Mean nearest-neighbour distance of GaB2AsN2 (P3m1) as a function of pressure

The aim is to find the pressure at which GaB2AsN2 (P3m1) has a mean nearest-neighbour distance of 1.7534 Å to within 0.0010 Å. Each run is a PBEsol calculation in VASP 6.6.1. Only 0, 2.5, 5, 7.5 and 10 GPa can be used as settings for the runs.

The search begins at 0 GPa, with a result of 1.7744 Å. The value so far is too high. Since pressure usually brings the atoms closer together, the next run uses 2.5 GPa, which gives 1.7669 Å.

A straight line through the last two results puts the target near 7.0 GPa. We run the nearest available setting, 7.5 GPa, and get 1.7529 Å. This is within the tolerance, so the search ends after three runs.